## Which of the crystals of space group P-6m2 that contain sulfur has the density we want

Goal: find, among 12 crystals of space group P-6m2 that contain sulfur, a crystal with a density of 2.7 g/cm³, within 0.2 g/cm³. We run PBE in VASP 6.6.1 on one candidate at a time. The table below gives the mean atomic mass for all candidates, known in advance.

```json
[
  {"candidate": "Ca2SeS", "mean atomic mass (u)": 47.8},
  {"candidate": "Y4P2S3", "mean atomic mass (u)": 57.1},
  {"candidate": "Na2ZrWS4", "mean atomic mass (u)": 56.2},
  {"candidate": "Na6CS", "mean atomic mass (u)": 22.8},
  {"candidate": "VIn2CS", "mean atomic mass (u)": 64.9},
  {"candidate": "Ti2P4S", "mean atomic mass (u)": 36.0},
  {"candidate": "Fe2TeS", "mean atomic mass (u)": 67.8},
  {"candidate": "Rb2HfCdS4", "mean atomic mass (u)": 73.8},
  {"candidate": "MnMoCS", "mean atomic mass (u)": 48.7},
  {"candidate": "BaSrGe2S6", "mean atomic mass (u)": 56.3},
  {"candidate": "BaSrZr2S6", "mean atomic mass (u)": 60.0},
  {"candidate": "BeGa2P2S", "mean atomic mass (u)": 40.4}
]
```

Here's a helpful pattern: among crystals of space group P-6m2 that contain sulfur, the mean atomic mass and the density tend to rise together. A higher mean atomic mass mostly means a higher density.

1. Starting with Rb2HfCdS4, the result is 3.8 g/cm³.
2. The value being too high, the search turns to VIn2CS, which has a lower mean atomic mass (64.9 u). Its calculated value is 5.5 g/cm³.
3. So VIn2CS took us further from the target, even though mean atomic mass said otherwise. Mean atomic mass is only a rough guide, and the search continues. Since the result is above the target, we pick Ti2P4S with its lower mean atomic mass of 36.0 u. That gives 2.7 g/cm³.

So the search stops here: this crystal is the one, found after three runs.